Finding the right band gap among crystals that contain zinc

The task: among 12 crystals that contain zinc, find one whose band gap is 1.27 eV, within 0.09 eV. We run PBEsol in GPAW for one crystal at a time. Earlier calculations give the formation energy of each candidate. Here they are.

```
candidate      structure  formation energy (eV/atom)
MgZnCdHgS4            P3                      -0.754
Zn4TeSe2S           C2/m                      -0.376
Zn4TeSeS2          I-42m                      -0.645
K4ZnAsP              R3m                      -0.400
Mg6Zn4CdHgO12         P1                      -1.908
ZnSiO3              Imm2                      -2.137
MgZnMo2O8             P2                      -2.091
KLiZnTe2           I-4m2                      -0.819
MgZnSe2             Imma                      -0.817
ZnBeGeSnP4           I-4                      -0.209
Sc4ZnPb            P-6m2                      -0.313
MgZn3O4            Pm-3m                      -1.718
```

Earlier results for crystals that contain zinc link the two properties the opposite way: a higher formation energy mostly comes with a smaller band gap. This holds for crystals that contain zinc, and we use it to guide the choice.

First up is MgZnMo2O8, with a band gap of 2.36 eV. The result is too high. We move to a higher formation energy and take KLiZnTe2 (-0.819 eV/atom). It gives 1.52 eV. A linear estimate through the last two points gives a formation energy of about -0.440 eV/atom. Among the remaining crystals, K4ZnAsP is nearest (-0.400 eV/atom). We get 0.86 eV. From the last two results, a straight line points to a formation energy of roughly -0.660 eV/atom. We take Zn4TeSeS2, with -0.645 eV/atom, as the closest. It gives 1.24 eV. So the search ends here, after four runs. This is the crystal we wanted.